**Picking one of the crystals that contain ruthenium by its density**

Among 13 crystals that contain ruthenium, which one comes to a density of 7.406 g/cm³, within 0.200 g/cm³? To find out, AM05 calculations are run in SIESTA, one crystal at a time.

We already have the mean atomic mass for all candidates, as listed here.

| candidate | mean atomic mass (u) |
|---|---|
| BaRu2P2 (I4/mmm) | 80.28 |
| KRuO4 (I4_1/a) | 34.03 |
| RuTe2 (Pa-3) | 118.76 |
| TiAlNiRu (P4mm) | 58.65 |
| Fe2RuBiO6 (R3) | 51.77 |
| TaAgPtRu (F-43m) | 146.24 |
| RhRu (P2/m) | 101.99 |
| Sc2RuBiO6 (R3) | 49.60 |
| Sr2HfRuO6 (I4/m) | 55.08 |
| Ru5Mo3 (R32) | 99.15 |
| NbAlNiRu (P4mm) | 69.91 |
| AlRu2Mo (Heusler) | 81.27 |
| Al6Ni3Rh2Ru (Pmm2) | 53.74 |

The choice is guided by a trend seen earlier for crystals that contain ruthenium. Those with a higher mean atomic mass mostly show a higher density.

1. We start with AlRu2Mo. Its density comes out as 9.695 g/cm³.
2. Too high, so a lower mean atomic mass is wanted next. TiAlNiRu, with 58.65 u, gives 7.401 g/cm³.

The result is within the tolerance. This is the crystal we were searching for.